This search looks for the pressure that brings the lattice parameter b of In2Ag4SnSb (Pmm2) to 5.9602 Å within 0.0070 Å. All runs use PBE+D3 in CP2K. Runs are possible at 0, 1.5, 3, 4.5 and 6 GPa only, so the answer has to be one of these settings.

At 0 GPa, the first run yields 6.0800 Å. So far the result is too high, and because pressure usually shortens the lattice parameters, the search moves to 1.5 GPa. There the calculation gives 6.0290 Å.

According to a straight line through the two latest runs, the target should be met near 3.5 GPa. The nearest setting, 3 GPa, gives 5.9903 Å. A straight line through the last two runs reaches the target at about 4.2 GPa. The nearest available setting is 4.5 GPa, which gives 5.9563 Å. With this value inside the tolerance, the search stops after four runs.